The aim is to find, by calculation with SevenNet-0 in SevenNet, the biaxial strain in the (001) plane for which the strain normal to the plane of Ti4MnFeO8 (F-43m) equals 2.4 % within 0.3 %. Calculations are available at -2, -1, +1 and +2 % and at no other settings.

Starting at +2 % gives a value of −3.4 %. With the current result too low, the next step follows from the fact that a crystal that is stretched in a plane usually gets thinner across it. That step is +1 %, and its value is −1.7 %. Drawing a straight line through the two latest points, one expects the target at roughly −1.4 %. At −1 %, the nearest setting available, the calculation gives 1.5 %. Fitting a straight line to the last two runs gives an estimate of about −1.6 % for the target. With −2 % as the nearest available setting, the result is 2.9 %. No available setting meets the target of 2.4 % within the tolerance. It lies between the results for −2 % and −1 %, which are neighbours, and the nearer one is −2 %, giving 2.9 %. Joining the two results by a straight line gives about −1.6 %.